The question is simple: for which biaxial strain in the (0001) plane does the in-plane stress of HfNb3O8 (R-3m) come to 3.060 GPa, within a margin of 0.400 GPa? Calculations with PBEsol in the unnamed code supply the answer. The calculations can only be run at a fixed set of settings, however: -2, -1, +1 and +2 %.

A first calculation at +2 % comes out at 6.149 GPa. Because more stretching needs more tensile stress, a value that is too high points towards +1 %. Running that setting yields 3.031 GPa.

Close enough to the target of 3.060 GPa, that result ends the search. Between the runs, an interpolation puts exactly 3.060 GPa at about +1.01 %.